## Search over biaxial strain in the (0001) plane for a target density of GaIn3Se4 (P3m1)

We look for the biaxial strain in the (0001) plane that brings the density of GaIn3Se4 (P3m1) to 5.24 g/cm³, to within 0.01 g/cm³, with rev-vdW-DF2 calculations run in VASP. Runs can be done only at -0.5, 0, +0.5 and +1 %.

A first calculation at 0 % yields 5.27 g/cm³. The current result is too high. Because stretching a crystal usually lowers its density, the step goes to +0.5 %. It gives 5.23 g/cm³. The result is close enough to 5.24 g/cm³, and the search ends here. Interpolation between runs puts the exact value of 5.24 g/cm³ at about +0.375 %.